At which biaxial strain in the (0001) plane does the band gap of HfSiO4 (P-6m2) come to 4.527 eV, within 0.020 eV? Calculations with PBEsol, run in VASP 6.6.1, are used to settle this. The available settings are -4.5, -3, -1.5 and 0 %, and runs at any other setting are not possible.

The initial run is made at -3 % and returns 4.694 eV. As the result is too high and the direction of change is not yet known, the workflow tries -1.5 % next and obtains 4.822 eV. Drawing a straight line through the two most recent results puts the target near -5.0 %, so the next run uses the closest available setting, -4.5 %, and obtains 4.513 eV. This meets the target within the allowed tolerance, and the search ends with three runs in total.

Taken together, the runs described in this section are summarised below in the order in which they were made.

| strain (%) | band gap (eV) |
|---|---|
| -3 | 4.694 |
| -1.5 | 4.822 |
| -4.5 | 4.513 |